# The thickness of a film with (111) faces required for a chosen work function in NiAs2 (fluorite)

We wish to determine the thickness of a film with (111) faces for which NiAs2 (fluorite) has a work function of 4.62 eV, allowing a tolerance of 0.01 eV. Each trial is a calculation with PBEsol, carried out in Quantum ESPRESSO. Runs may be carried out at 6.7, 10, 13.4 and 16.7 Å, and at no other settings.

A first calculation at 10 Å gives a value of 4.81 eV. Because the value is too high and its dependence on the setting is not yet known, a second run follows at 6.7 Å. It gives 4.62 eV. This agrees with the target within the tolerance, and the search concludes.